# Tuning the film height of ZrHfTiSe6 (single layer) by biaxial strain in its plane

The task is to locate the biaxial strain in its plane for which the film height of ZrHfTiSe6 (single layer) equals 3.12 Å, with a tolerance of 0.01 Å. All runs use PBEsol in Quantum ESPRESSO. Because the runs were restricted to -0.75, 0, +0.75 and +1.5 %, intermediate settings are not considered here.

A first calculation is made at +0.75 % and gives 3.10 Å.

A second run at +1.5 % serves to find the direction, as the first value is too low. This run yields 3.07 Å.

From a straight line through the latest two points, the target is expected at about +0.25 %. The next run therefore uses 0 %, the closest available setting, and yields 3.12 Å.

The result is close enough to the target value of 3.12 Å, so the search ends after three runs.